To find out at which biaxial strain in the (001) plane the strain normal to the plane of Si4GeC3 (P-43m) equals −1.109 % to within 0.100 %, a series of PET-MAD-S 1.6 calculations was run in UPET 0.3.1. Only the settings -1.6, -0.8, +0.8 and +1.6 % were available for the runs.

At −0.8 %, the first calculation gives 0.537 %.
It is known that a crystal that is stretched in a plane usually gets thinner across it. As the current value was too high, this pointed towards +0.8 %, and that run returned −0.567 %.
According to a straight line through the last two points, the target lies at about +1.59 %. The nearest setting that can be used is +1.6 %, which gives −1.117 %.
As this falls within the allowed deviation from −1.109 %, the search stopped here, having taken three runs in total.